## Selecting one of the crystals that contain arsenic by estimated Vickers hardness

This section records a search among 9 crystals that contain arsenic for one with an estimated Vickers hardness of 5.95 GPa, within 0.05 GPa. Each candidate was calculated in turn with PET-MAD-S 1.6 in UPET.

Earlier calculations give the mean nearest-neighbour distance of all candidates, as listed below.

| candidate | structure | mean nearest-neighbour distance (Å) |
|---|---|---|
| Al6SbAs3P2 | Cm | 2.4346 |
| Al2Ga2InAs5 | Imm2 | 2.4793 |
| In4B2As3P3 | Cm | 2.2169 |
| Al4SbAs3 | P-43m | 2.5024 |
| AlGa3Sb2As2 | Pmm2 | 2.5439 |
| Al2GaInSbAs3 | P1 | 2.5073 |
| InBSbAs | P3m1 | 2.2718 |
| Ga3In2As3N2 | C2 | 2.1630 |
| In4SbAsP2 | Cm | 2.6001 |

I relied on a trend seen in earlier results for crystals that contain arsenic: where the mean nearest-neighbour distance is larger, the estimated Vickers hardness mostly falls.

I started with Al4SbAs3, which gives 5.54 GPa. Too low, so I looked for a smaller mean nearest-neighbour distance and took Al6SbAs3P2 (2.4346 Å). The result is 5.95 GPa. This is the crystal sought, with a value that matches 5.95 GPa within the tolerance.